Search among films that contain carbon for a given ionisation energy

We screen 12 films that contain carbon for an ionisation energy of 3.665 eV, within 0.060 eV, calculating one candidate after another with PBEsol in GPAW.

Earlier calculations give the mean nearest-neighbour distance of each candidate, listed below.

```
candidate         crystal structure    film  mean nearest-neighbour distance (Å)
Si2GeC(110)                   I-42d   3.5 Å                               1.9355
Rb2PdC2(11-20)                P-3m1   8.0 Å                               2.0781
ZrSiC2(11-20)                   R3m   8.2 Å                               1.9362
SiSnC2(11-20)                   R3m  10.0 Å                               1.9183
Ge3Sn2C(11-20)                 P3m1   3.9 Å                               2.2370
In2TeC(11-20)                   R3m   5.9 Å                               2.3234
SiGe2C(11-20)                  P3m1   3.5 Å                               1.9497
CsCNO(100)                     Pnma   3.9 Å                               1.6421
Al6SeC3S2(10-10)               P31m  10.4 Å                               2.0158
Ge7C(11-20)                    P3m1   3.8 Å                               2.2294
Ge3C(11-20)                     R3m   3.6 Å                               2.0178
SiGe5C2(11-20)                 P3m1   7.2 Å                               2.1104
```

In films that contain carbon, earlier results link a larger mean nearest-neighbour distance mostly to a lower ionisation energy. This trend guides which candidate comes next.

The ionisation energy of Rb2PdC2(11-20), the first candidate, comes out as 2.770 eV.

Since the value falls short of the target, SiSnC2(11-20) follows, with a smaller mean nearest-neighbour distance (1.9183 Å) and a result of 5.063 eV.

The last two results, joined by a straight line, point to a mean nearest-neighbour distance of about 2.0157 Å. The nearest candidate left is Al6SeC3S2(10-10) (2.0158 Å), which gives 4.844 eV.

The value is above the target. A candidate with a larger mean nearest-neighbour distance, Ge3C(11-20) at 2.0178 Å, gives 4.676 eV.

Of the values computed in four runs, the one for Rb2PdC2(11-20) (2.770 eV) came closest. By those results and the search rule, the wanted crystal should have a mean nearest-neighbour distance between 2.0178 Å and 2.0781 Å. No untried candidate falls there, so the search ends without a result.